Tuning the mean nearest-neighbour distance of Ti4WC5 (R-3m) by biaxial strain in the (0001) plane

Looking for the biaxial strain in the (0001) plane that gives Ti4WC5 (R-3m) a mean nearest-neighbour distance of 2.173 Å (within 0.001 Å). Using PBE in VASP 6.6.1. Settings are limited to -0.8, 0, +0.8 and +1.6 %. Other values cannot be run.

First calculation at 0 % gives 2.164 Å.

So far the value is too low. We know that stretching a crystal usually moves its atoms apart. That points to +0.8 %, which gives 2.172 Å.

This meets the target of 2.173 Å. Done after two runs.